For Ti3Al (P6_3/mmc), the pressure is sought at which the density equals 4.700 g/cm³ within a tolerance of 0.008 g/cm³. The density is calculated with LDA using ABINIT. Calculations are available only at 0, 1.5, 3 and 4.5 GPa.

The first run, at 0 GPa, gives 4.545 g/cm³. Pressure raises the density, as is known. As the value so far is too low, the search continues with 1.5 GPa, which produces 4.598 g/cm³. The last two results, joined by a straight line, point to about 4.4 GPa. The nearest available setting is used, at 4.5 GPa, and gives 4.699 g/cm³. This lies within the tolerance, and no further runs are required.